Screening crystals that contain cobalt for a chosen Debye temperature

Calculations with EAM in LAMMPS 22 Jul 2025, one candidate at a time, are to find which of 16 crystals that contain cobalt has a Debye temperature of 671 K within 4 K.

Earlier calculations supply the volume per atom of the candidates, which the table below collects.

| candidate | structure | volume per atom (Å³) |
|---|---|---|
| Co5CuPt2 | P3m1 | 12.032 |
| Fe2Co5Ni3 | P3m1 | 11.121 |
| CoCu | C2 | 11.435 |
| Co5Pd | P-3m1 | 11.887 |
| Fe8CoNi3 | P-3m1 | 11.434 |
| AlCo3 | Cu3Au type | 9.796 |
| Fe2Co2Ni3Pt | Pmm2 | 11.387 |
| CoNi2PdPt | Pm | 12.546 |
| Fe2CoNi | P4mm | 11.367 |
| FeCoPd | I4mm | 12.620 |
| FeCoPd | P3m1 | 12.695 |
| CoW7 | Cmmm | 15.574 |
| Fe2CoCu | I4/mmm | 11.704 |
| FeCoPt | Imm2 | 12.107 |
| FeCo6Pt | P4/mmm | 11.501 |
| CoNiPd4 | P4/nmm | 13.703 |

In crystals that contain cobalt, as earlier results show, the Debye temperature mostly falls as the volume per atom rises, being lower where the volume per atom is larger, and the choice follows this.

For CoCu, the first candidate, the Debye temperature comes out as 389 K. Since the result is too low, AlCo3 is taken next, with its smaller volume per atom of 9.796 Å³. It gives 671 K. The search ends with AlCo3, whose value of 671 K meets the target, after two runs.